# Searching among crystals of three elements for a given elastic constant C11

The target is an elastic constant C11 of 69.63 GPa, within 10.00 GPa, among 15 crystals of three elements. Each candidate is calculated separately with PET-OMat-S in UPET.

The table lists the mean nearest-neighbour distance of each candidate from earlier calculations.

```
candidate             mean nearest-neighbour distance (Å)
HfZnN2 (I4_1/amd)                                    2.19
CaCu2S2 (I4/mmm)                                     2.53
In4CuAg (I422)                                       2.89
Co2NiRu (P3m1)                                       2.49
Ni8PI (P-4)                                          2.21
Sn6BiAs3 (R-3m)                                      2.96
AgAu2Sb (P-6m2)                                      2.80
KLaCl4 (R-3m)                                        2.93
CoRuB2 (I-4m2)                                       1.98
Zn5Hg3Te8 (P3m1)                                     2.71
Co3Ni2Si10 (R-3m)                                    2.31
VRuSi (half-Heusler)                                 2.47
Fe2Co2Pd3 (I4mm)                                     2.56
Al2RhIr (P3m1)                                       2.53
CoIrSi4 (P4/mmm)                                     2.35
```

For crystals of three elements, earlier results link a larger mean nearest-neighbour distance to lower values of elastic constant C11 in most cases, which guides the choice of candidate.

First comes Co2NiRu, which gives 357.14 GPa. The value is too high, so Sn6BiAs3 is tried next for its larger mean nearest-neighbour distance of 2.96 Å. It gives 46.71 GPa. A straight line through the last two results puts the target at a mean nearest-neighbour distance of about 2.93 Å. Of the crystals left, KLaCl4 comes nearest (2.93 Å), and it gives 41.15 GPa. The step to KLaCl4 went away from the target despite the rule of thumb. Since the mean nearest-neighbour distance is not all that counts, the search goes on. To raise the value, a candidate with a smaller mean nearest-neighbour distance is taken: In4CuAg, at 2.89 Å. The result is 64.35 GPa. This crystal is the one looked for, found after four runs.